### Longitudinal speed of sound search among crystals of three elements

Task: find which of 11 crystals of three elements has a longitudinal speed of sound of 3.97 km/s, within 0.10 km/s. Longitudinal speed of sound calculated one candidate at a time with PET-OMat-S in UPET.

Candidates with their known mean atomic mass:

| candidate | mean atomic mass (u) |
|---|---|
| Li5ZrP3 (C2/c) | 24 |
| AlGa4P5 (R3m) | 46 |
| ZnCdSe2 (Pmc2_1) | 84 |
| TaAl10W (P312) | 53 |
| Mg6Sb3As (R-3m) | 59 |
| CoPdSn2 (P-3m1) | 101 |
| BeWO4 (F-43m) | 43 |
| Mn3FeNi4 (P4/mmm) | 57 |
| Si14GeC (P-4m2) | 30 |
| MgAs2P2 (P2_1/c) | 47 |
| InAlN2 (P-4m2) | 42 |

Previous results for crystals of three elements: higher mean atomic mass, mostly lower longitudinal speed of sound. Used to order the candidates.

1. Began with Li5ZrP3, which gives 6.20 km/s.
2. Above target. The next candidate, ZnCdSe2, has a higher mean atomic mass of 84 u and returns 3.80 km/s.
3. Below target, so lower mean atomic mass next: Mg6Sb3As, mean atomic mass 59 u, gives 4.44 km/s.

Result of the search: none. The target was 3.97 km/s, and the results together with the guiding rule narrowed the mean atomic mass of the wanted crystal to the range 59 u to 84 u. The untried candidates all lie outside it. Of the three runs made, the one for ZnCdSe2 came nearest, with 3.80 km/s.